# Matching a chosen electron affinity within a set of films with (010) faces

Goal of this workflow: among 10 films with (010) faces, find one whose electron affinity is within 0.100 eV of 4.049 eV. The candidates are calculated one at a time in CP2K 2026.2 at the PBE level. The geometries going into these calculations come from a prior relaxation with PBEsol. The table below lists the band gap of each candidate, taken from earlier calculations.

```
candidate      crystal structure             film  band gap (eV)
Sr2CuO3(010)                Immm            7.8 Å            0.8
ZrO2(010)                 P2_1/c            5.2 Å            2.3
GaHO2(010)                  Pnma            7.4 Å            2.6
In3SbAsP(010)               Imm2            4.4 Å            1.0
SiGe(010)                     Cm  3.9 Å, H-capped            2.1
Mg3ZnO4(010)                C2/m            6.0 Å            1.5
Al2GaSb3(010)                 Cm           19.6 Å            0.6
KLaC2O6(010)                C2/m           10.1 Å            3.9
BaSr4O5(010)                Immm            7.8 Å            2.2
Au2O3(010)                  Fdd2            9.6 Å            0.2
```

Earlier results for films with (010) faces show that those with a larger band gap mostly have a smaller electron affinity. This guides which candidate to try next.

To begin, we calculate In3SbAsP(010) and obtain 3.794 eV.

The result is below the target. Next is Sr2CuO3(010), whose band gap is smaller at 0.8 eV, and it comes out at 2.837 eV.

For Sr2CuO3(010), the value went the wrong way despite the rule of thumb. The band gap does not tell the whole story. Since we fell short, the next choice is Au2O3(010), with a smaller band gap of 0.2 eV. Its result is 6.338 eV.

A straight line through the last two results puts the target at a band gap of about 0.6 eV. Of the candidates left, Al2GaSb3(010) comes nearest with 0.6 eV, and it gives 4.069 eV.

Since the value is within the tolerance, this is the crystal the search was meant to find.